Matching a target band gap within crystals of space group Cc

The search covers 8 crystals of space group Cc. The goal is a band gap of 4.111 eV within 0.090 eV, calculated for each candidate in turn with r2SCAN+rVV10 in the unnamed code. For each candidate we already know the volume per atom from previous calculations, as the table shows.

```
candidate	volume per atom (Å³)
GaIn2AsP2	24.332
Ga2InAsP2	22.503
In3AsP2	26.326
Ga3AsP2	20.842
Mg2CdS3	23.288
ZnSnAsP	23.616
Ga2Te2S	28.686
Si3Ge3N8	11.303
```

For crystals of space group Cc, previous calculations show that volume per atom and band gap mostly move in opposite directions. A larger volume per atom thus points to a smaller band gap, and we choose accordingly.

You start with GaIn2AsP2, which gives 1.015 eV.

The result lies below the target. You move to a smaller volume per atom and pick Si3Ge3N8 (11.303 Å³), which yields 4.083 eV.

The value is close enough to 4.111 eV, so this crystal is the answer.